I searched for the biaxial strain in the (111) plane that gave CsCl (CsCl type) a static permittivity of 8.6 within 0.1, calculating each setting with PBEsol in VASP. Runs were possible at -1.5, -0.75, 0, +0.75 and +1.5 % and at no other settings.

My first run was at 0 %. It gave 8.3. This was too low. With only one result I could not tell which way to move, so the second run was at +0.75 %, giving 8.6. Since that was close enough to 8.6, no further runs were needed.